### A crystal with a set longitudinal speed of sound, chosen from crystals of four elements

Which of 13 crystals of four elements has a longitudinal speed of sound of 3.471 km/s, within 0.100 km/s? The longitudinal speed of sound is calculated with PBE in GPAW 26.7.0, one candidate at a time.

The table below collects the volume per atom of the candidates, as found in earlier calculations.

```
candidate,structure,volume per atom (Å³)
BaCaSn2O6,Fm-3m,14.0
ZnBeHgTe3,P3m1,29.3
ZrTi3Ni4Sn4,P-43m,18.0
LaTiBiO6,P312,14.7
SnPb2SeS2,P3m1,27.3
Cd2Hg2SeS3,Pmm2,27.4
Li3LaBiP,P3m1,21.2
AlGaAg2Te4,I-4,31.4
BaSrHf2O6,P4/mmm,14.7
Al4SbAsP2,Cm,23.7
Mg2ZrHfO6,R3,11.8
Ba2LaNbO6,Fm-3m,16.7
K2Ca2BiAs,P4mm,37.7
```

Since earlier results for crystals of four elements show that those with a larger volume per atom mostly have a lower longitudinal speed of sound, the volume per atom of each candidate offered a guide to where its longitudinal speed of sound would lie.

Starting with K2Ca2BiAs, the calculation gives 3.137 km/s.

With the value too low, a candidate with a smaller volume per atom follows. AlGaAg2Te4, whose volume per atom is 31.4 Å³, gives 3.456 km/s.

This crystal is the one that was looked for, and the search ends after two runs.